Selecting one of the films with (11-20) faces that contain oxygen by its ionisation energy

This section looks for an ionisation energy of 6.68 eV among 11 films with (11-20) faces that contain oxygen, with a tolerance of 0.10 eV. Calculations use r2SCAN in the unnamed code and are done one by one. Structures were taken from an earlier relaxation with PBE. The following table gives the band gap of every candidate. The values come from earlier calculations.

```
candidate       crystal structure    film  band gap (eV)
LaAgO2(11-20)            P6_3/mmc   3.8 Å          3.125
Zn3GeO4(11-20)                R3m   8.5 Å          1.279
KSbO3(11-20)                  R-3   8.2 Å          2.703
CoAgO2(11-20)            P6_3/mmc   5.8 Å          0.476
RbLuSO(11-20)                 R3m   5.5 Å          2.426
RbScO2(11-20)            P6_3/mmc   4.9 Å          2.300
NaLaSeO(11-20)                R3m   4.0 Å          3.114
In2CO(11-20)                  R3m   7.4 Å          0.170
KBrO3(11-20)                  R3m  15.1 Å          4.558
NaFeO2(11-20)                R-3m   9.2 Å          0.628
LiNbO3(11-20)                 R3c   5.2 Å          3.745
```

The choice is guided by earlier results for films with (11-20) faces that contain oxygen. In these, the ionisation energy is mostly higher where the band gap is larger.

1. A first calculation on LaAgO2(11-20) gives 4.87 eV.
2. To bring the value up, a crystal with a larger band gap is chosen. This is KBrO3(11-20) (4.558 eV), which gives 6.69 eV.

That is within the tolerance, so this crystal is the one sought. The search took two runs.